The goal is to find the biaxial strain in the (001) plane that brings the mean nearest-neighbour distance of SrNiAgAs2 (I-4m2) to 2.6829 Å, with a tolerance of 0.0020 Å. Each run is a PBEsol calculation in the unnamed plane-wave code. The available runs cover -1, 0, +1 and +2 %, and no other settings.

The first run, at 0 %, gives 2.6702 Å. We move to +1 %, since the value so far is too low and stretching a crystal usually moves its atoms apart. This run gives 2.6786 Å. The direction was right, the step too small. At +2 %, further along, the result is 2.6883 Å. None of the available settings works. The results for the neighbouring settings +1 % and +2 % lie on either side of 2.6829 Å, each outside the tolerance. The best we can offer is +1 %, at 2.6786 Å. A straight line between the two results gives about +1.4 % for the target.